### Matching a target density within crystals that contain tellurium

Which of these 13 crystals that contain tellurium has a density of 6.944 g/cm³, within 0.100 g/cm³? I answered this with rev-vdW-DF2 calculations in VASP, one candidate after another.

For each candidate the table gives the known mean atomic mass.

```
candidate   structure  mean atomic mass (u)
VTe2         P6_3/mmc                   102
P2TeSeS          C2/m                    60
GaTe             C2/m                    99
SnPb2Te2Se       P3m1                   145
Sb4Te3Se3          Cm                   111
PdTe             R-3m                   117
HgZnTe2          C2/m                   130
Te2C             Pa-3                    89
InSnSbTe4         R3m                   124
Mo2Te3Se       P2_1/m                   109
GeSnTe4         P-3m1                   117
Zr2TiTe6         C2/m                   111
Sn6Te5Se         Amm2                   119
```

Earlier results for crystals that contain tellurium show that those with a higher mean atomic mass mostly have a higher density. I use this to guide the choice.

1. For GeSnTe4, the first candidate, I get 6.561 g/cm³.
2. The value falls short, so the next candidate is Sn6Te5Se, with the higher mean atomic mass of 119 u. I get 6.378 g/cm³.
3. Sn6Te5Se did not behave as the rule of thumb predicts and moved the value away from the target. I conclude that the mean atomic mass is not everything and continue. To bring the value up I go to a higher mean atomic mass: HgZnTe2 at 130 u gives 6.924 g/cm³.

This is the crystal I was looking for.